This entry records a search among 8 crystals of space group Cm for a band gap of 1.80 eV, within 0.06 eV. I run PBEsol in VASP for one candidate at a time. I list the formation energy of each candidate here, as known from earlier calculations.

\begin{tabular}{lr}
\hline
candidate & formation energy (eV/atom) \\
\hline
Be3Cd3SeS5 & -0.7054 \\
Al6GaP7 & -0.5484 \\
YAl2InN4 & -0.9908 \\
In5SbAs4 & -0.1626 \\
Al2InSbP2 & -0.2959 \\
ZrSi3Ge2C2 & -0.0393 \\
Ga5InSb3N3 & -0.0619 \\
Y2In3BN6 & -0.4977 \\
\hline
\end{tabular}

Among crystals of space group Cm, a higher formation energy has mostly gone with a smaller band gap in earlier results, so I let that guide which candidate to try.

1. I start with Al2InSbP2, which gives 0.97 eV.
2. The result is too low. Next is Be3Cd3SeS5, whose formation energy is lower at -0.7054 eV/atom, and it gives 1.81 eV.

I stopped here, since this crystal fits the target of 1.80 eV.